Matching a wanted band gap across crystals that contain aluminium

The search covers 11 crystals that contain aluminium and looks for a band gap of 0.96 eV, allowing 0.10 eV. Candidates are calculated singly with WC, using FLEUR MaX-R8.1. These calculations start from structures relaxed in a preceding step with PBE. Already known for every candidate, the mean atomic mass is given in the following table.

| candidate | structure | mean atomic mass (u) |
|---|---|---|
| Al4CuIrRu2 | Pmmm | 70.7 |
| Ga3AlN4 | Pm-3m | 36.5 |
| AlFeCo2 | Heusler | 50.2 |
| AlGaIn2P4 | Cm | 56.3 |
| LaScAl2O6 | P-3m1 | 33.4 |
| AlWMo | Imm2 | 102.3 |
| AlAs | wurtzite | 51.0 |
| AlGaCu2O4 | P-3m1 | 36.0 |
| Al2GaAs2P | Imm2 | 50.8 |
| AlCo2Cu2 | I4/mmm | 54.4 |
| LuYAl2O6 | P4/mmm | 41.4 |

The choice is guided by earlier results for crystals that contain aluminium, where the band gap is mostly smaller when the mean atomic mass is higher.

Starting the search, Al2GaAs2P is calculated first and gives 1.39 eV.

Since the result lies above the target, a crystal with a higher mean atomic mass is taken next: AlGaIn2P4, at 56.3 u, which gives 0.98 eV.

With this value the crystal meets the requirement, and no further candidates need to be calculated.